The pressure at which the volume per atom of MgTe (P4_2/mnm) reaches 34.20 Å³, within 0.07 Å³, was sought by calculations at the SCAN+rVV10 level with VASP 6.6.1. No runs can be carried out except at 0, 0.5, 1 and 1.5 GPa.

The search was started at 0 GPa. The result was 34.70 Å³. A value that is too high has been obtained up to this point. Since pressure lowers the volume per atom, the setting 1 GPa is selected next, and the result is 33.76 Å³. A linear estimate from the two most recent runs gives about 0.53 GPa. Since 0.5 GPa is the nearest available setting, it was used. The result was 34.21 Å³. The tolerance is met, and the search is concluded with three runs in total.